In this exercise, we search 16 films that contain nitrogen for one with a minimum direct gap of 2.1 eV, to within 0.1 eV. Each candidate is calculated separately with r2SCAN+D3(BJ)-ATM in the unnamed plane-wave code. Earlier calculations give the mean nearest-neighbour distance of each candidate, listed in the table below.

| candidate | crystal structure | film | mean nearest-neighbour distance (Å) |
|---|---|---|---|
| NbN(110) | I4_1md | 17.5 Å | 2.1776 |
| Al2GaInN4(100) | I-4 | 11.4 Å | 1.8802 |
| ScAlN2(110) | P4/mmm | 15.0 Å | 2.0932 |
| SiGeN2O(001) | P2_1 | 4.8 Å | 1.6953 |
| Sc3AlN4(11-20) | R-3m | 6.2 Å | 1.9959 |
| YSc2N3(001) | Cmcm | 9.3 Å | 2.1979 |
| YScInN3(010) | Imm2 | 7.1 Å | 2.2849 |
| TaNO(010) | P2_1/c | 5.1 Å | 1.9170 |
| ZnAlNO(100) | Pca2_1 | 5.5 Å | 1.7811 |
| Sc3InN4(110) | P4/mmm | 9.1 Å | 2.2002 |
| YSc4GaN6(110) | – | 9 Å, Ga at the surface | 2.1632 |
| Hf2CN4(10-11) | P-3m1 | 14.2 Å | 1.7092 |
| YSc4AlN6(110) | – | 9 Å, Al at the surface | 2.1127 |
| CsCSN(100) | Pnma | 12.3 Å | 1.7857 |
| MgGeN2(100) | Pna2_1 | 13.8 Å | 1.8689 |
| Ca2NCl(11-20) | R-3m | 7.2 Å | 2.4015 |

Earlier results tell us something useful here: among films that contain nitrogen, the minimum direct gap is mostly smaller when the mean nearest-neighbour distance is larger. The choice of candidates follows this trend. Our first run is for YSc4AlN6(110), which gives 0.7 eV. The result is below the target. We therefore pick a crystal with a smaller mean nearest-neighbour distance, MgGeN2(100) (1.8689 Å), and get 1.9 eV. A linear estimate gives a mean nearest-neighbour distance of about 1.8283 Å for the target. The nearest remaining candidate is CsCSN(100) (1.7857 Å), which gives 4.9 eV. The search ends here without a hit. The rule that guided it, combined with what we computed, points to a mean nearest-neighbour distance somewhere from 1.7857 Å to 1.8689 Å. There is no untried candidate in that interval, so we stop. For the record, the closest result was the one for MgGeN2(100), at 1.9 eV.